## Finding the biaxial strain in the (001) plane that gives Sr2ZrO4 (I4/mmm) a wanted density

Here we search for the biaxial strain in the (001) plane that gives Sr2ZrO4 (I4/mmm) a density of 4.891 g/cm³, within 0.008 g/cm³, using r2SCAN in VASP. The choice is limited to 0, +0.8, +1.6 and +2.4 %, the only settings at which runs can be made.

We start at 0 % and get 5.051 g/cm³. The current value is too high. Since stretching a crystal usually lowers its density, we choose +1.6 %, and the result is 4.941 g/cm³. Draw a straight line through the last two results: it hits the target near +2.33 %. The nearest setting we can use is +2.4 %, and it gives 4.887 g/cm³. 4.887 g/cm³ at +2.4 % meets the target. In total we needed three runs.